We have 8 crystals of space group P2/m that contain nitrogen. We want one whose minimum direct gap is 0.285 eV, give or take 0.030 eV. Candidates are calculated one by one with PBE in CP2K 2026.2. We start from the mean atomic mass, which is known for all candidates:

```
candidate  mean atomic mass (u)
Sc5InN6                      35
YGa2InN4                     50
Y4N3F3                       45
Y3Sc2InN6                    46
YAl2InN4                     39
YSc2AlN4                     33
YSc2GaN4                     38
Sc7InN8                      34
```

Earlier results for crystals of space group P2/m that contain nitrogen show a pattern. Those with a higher mean atomic mass mostly have a larger minimum direct gap. This guides our choice.

1. Start with Y3Sc2InN6. The calculated minimum direct gap is 0.586 eV.
2. Too high. The next candidate should have a lower mean atomic mass. We take YAl2InN4 (39 u), which gives 1.225 eV.
3. Against the rule of thumb, YAl2InN4 takes us further from the target. The mean atomic mass is clearly not the only factor. We keep going. A lower mean atomic mass should bring the value down. So we try YSc2AlN4, at 33 u. The result is 0.300 eV.

The search ends here. This crystal is the one.